I wanted to know at which strain along [010] under uniaxial stress the density of states near the Fermi level of CoRu3 (Imm2) reaches 1.06 states/eV per atom, within 0.01 states/eV per atom. I answered this with calculations using PBEsol in Quantum ESPRESSO. The answer has to come from runs at -3, -1.5, 0, +1.5 and +3 %, as I cannot run at any other setting.

At 0 %, the first run gives 1.03 states/eV per atom. That is too low, and one run does not show which way to go, so I made a second run at +1.5 %. It gives 1.06 states/eV per atom. I accepted this value, since it lies within the tolerance, and made no further runs.